# Screening crystals of space group P-62m by density

The question was which of 12 crystals of space group P-62m reaches a density of 2.711 g/cm³ within 0.100 g/cm³, and we answered it by calculating one candidate at a time with LDA in CP2K 2026.2.

The table gives the known mean atomic mass of every candidate.

| candidate | mean atomic mass (u) |
|---|---|
| B6PN5 | 14 |
| Ni6BC2 | 43 |
| AlB5N6 | 14 |
| Sc6FeTe2 | 65 |
| CaAgP | 60 |
| B6SbN5 | 21 |
| GaB5N6 | 17 |
| AlBN2 | 16 |
| InB5N6 | 21 |
| Sc6CoTe2 | 65 |
| ScB5N6 | 15 |
| CaAgAs | 74 |

The choice is guided by earlier results for crystals of space group P-62m, in which a higher mean atomic mass mostly came with a higher density.

A first calculation for AlB5N6 yields a density of 2.463 g/cm³. This is too low, so we turned to a crystal with a higher mean atomic mass: GaB5N6, whose mean atomic mass is 17 u, gives 3.050 g/cm³. The value is above the target, and the next candidate therefore has a lower mean atomic mass. For ScB5N6, with 15 u, the result is 2.773 g/cm³. The result falls within the tolerance, so this is the crystal the search was looking for.